Finding the biaxial strain in the (001) plane that gives Ta3Nb4N7 (I4/mmm) a chosen mean nearest-neighbour distance

The aim is to find the biaxial strain in the (001) plane at which the mean nearest-neighbour distance of Ta3Nb4N7 (I4/mmm) reaches 2.168 Å, within 0.002 Å. Calculations with PBE in VASP answer this. The available runs cover the settings -3, -2, -1 and 0 %. No other setting can be run.

The search begins at 0 %, which gives 2.192 Å. It is known that stretching a crystal usually moves its atoms apart. With the current value too high, this fixes the side on which the next setting lies. The run at −1 % gave 2.184 Å. The last two runs suggest, by a linear estimate, a setting of about −3.0 %. The closest available one is −3 %. It gives 2.152 Å. Drawing a straight line through the last two points places the target near −2.0 %. At −2 %, the nearest setting, the result is 2.168 Å. This value is within the tolerance. The search ends after four runs.